We searched for the biaxial strain in the (001) plane that brings the density of C (diamond) to 3.55 g/cm³ within 0.01 g/cm³, using LDA in Quantum ESPRESSO. We can run at -2, -1, 0, +1 and +2 % and at no other setting.

A first calculation at +2 % yields 3.49 g/cm³.
The current value is too low. Stretching a crystal usually lowers its density, so +1 % is the next choice, and it gives 3.55 g/cm³.
The target, 3.55 g/cm³, is met within tolerance, and the search ends.